We now seek, among 10 crystals of space group P-4m2, a crystal with a density of 4.6 g/cm³, allowing 0.1 g/cm³. The density is obtained with PBE in VASP 6.6.1 for one candidate after another. What we know in advance is the mean atomic mass of each candidate, shown in the table below.

| candidate | mean atomic mass (u) |
|---|---|
| Zr2NbN3 | 53 |
| ZrPd3Ge2 | 93 |
| K2Hf3 | 123 |
| ZrIn2Se3 | 93 |
| AlInAs2 | 73 |
| AlAs2 | 59 |
| Ga5InAs6 | 76 |
| BP2 | 24 |
| Si2GeN | 36 |
| Al5P2 | 28 |

The choice is guided by what earlier results show for crystals of space group P-4m2: a higher mean atomic mass usually comes with a higher density.

1. We begin with Ga5InAs6 and obtain 5.1 g/cm³.
2. To bring the value down, we move to a lower mean atomic mass and take AlInAs2, at 73 u. The calculation gives 4.6 g/cm³.

Since the result is within the tolerance, the search has found its crystal.